The search looks among 9 crystals that contain boron for one with a formation energy of -1.1092 eV/atom, within 0.0500 eV/atom. Candidates are calculated one by one with PBE in Quantum ESPRESSO.

Earlier calculations provide the mean nearest-neighbour distance of all candidates. They are listed here.

```
candidate       structure  mean nearest-neighbour distance (Å)
SrLiB3S6               Cc                               1.9804
Ca3BN3             P4/mmm                               1.9080
Ba3Mg2CdB3O9F3         R3                               1.7705
Ti3AlB2          P6_3/mmc                               2.3251
Mg3InB              Pm-3m                               2.5160
Nb3VB4                 Pm                               2.1058
LiAuSi2B2           P-3m1                               2.2408
AlGaB2N4               Pm                               1.6531
BP              rock salt                               2.1599
```

Earlier data on crystals that contain boron show that the formation energy is mostly higher where the mean nearest-neighbour distance is larger. This holds for crystals that contain boron and directs the search.

The search starts with SrLiB3S6, which gives -0.9161 eV/atom. The result exceeds the target. Ca3BN3, whose mean nearest-neighbour distance is smaller at 1.9080 Å, follows and gives -1.0927 eV/atom. This crystal satisfies the target, and no further candidates are needed.